## Hunting for a particular mean nearest-neighbour distance among crystals of space group R-3m

Calculations with SevenNet-l3i5 in SevenNet, made one candidate at a time, are used to find which of 12 crystals of space group R-3m reaches a mean nearest-neighbour distance of 2.28 Å, within 0.02 Å. For every candidate, the mean atomic mass is known in advance:

```
candidate	mean atomic mass (u)
NbCu	78.2
TiNbGe2	71.5
Fe6SiSn	60.2
ScMn3S4	42.3
Mn2Ni4HgGe	77.2
CoRuSi4	45.4
MgS2	29.5
SiGe5N8	35.9
ZrMoN2	53.8
Co2Cu3	61.7
NiIr4	165.5
AlNi	42.8
```

Among crystals of space group R-3m, a higher mean atomic mass has usually gone hand in hand with a larger mean nearest-neighbour distance. That pattern steers the search.

The first candidate is NiIr4, with a mean nearest-neighbour distance of 2.66 Å. That is too high, so the next candidate should have a lower mean atomic mass: NbCu, with 78.2 u. It gives 2.79 Å. Here the rule of thumb fails: the value for NbCu moves away from the target, so the mean atomic mass cannot be all that matters. The search carries on. Since the value is above the target, a crystal with a lower mean atomic mass comes next. MgS2, whose mean atomic mass is 29.5 u, yields 2.27 Å. This is the crystal being sought, so the search ends here.